# Biaxial strain in the (001) plane and the mean nearest-neighbour distance of InBAs2 (P-4m2)

The biaxial strain in the (001) plane is varied until the calculated mean nearest-neighbour distance of InBAs2 (P-4m2) comes within 0.0020 Å of 2.3181 Å. All runs use r2SCAN in VASP. The admissible settings for a run are limited to 0, +1.5, +3 and +4.5 %.

The search begins at 0 %, where the result is 2.2843 Å. At this stage the result was too low. It is known that stretching a crystal usually moves its atoms apart. Accordingly, the search moved to +3 %, where the calculated value was 2.3176 Å. This satisfies the tolerance. In total the search comprised two runs.